I looked for the pressure at which the minimum direct gap of GeO2 (Pa-3) reaches 1.302 eV, within 0.030 eV, by calculating it with PBEsol in the unnamed code. Only 0, 3, 6 and 12 GPa can be used as settings.

The first run, at 0 GPa, gives 1.147 eV.

The value from the first run, taken at an end of the range, was too low. The settings left to try all lie on the same side of it. Of these, 6 GPa is next, with a result of 1.426 eV.

Drawing a straight line through the two most recent results puts the target at roughly 3.3 GPa. The nearest setting I can use is 3 GPa. It gives 1.288 eV.

This is within the tolerance of the target, so I stopped the search here.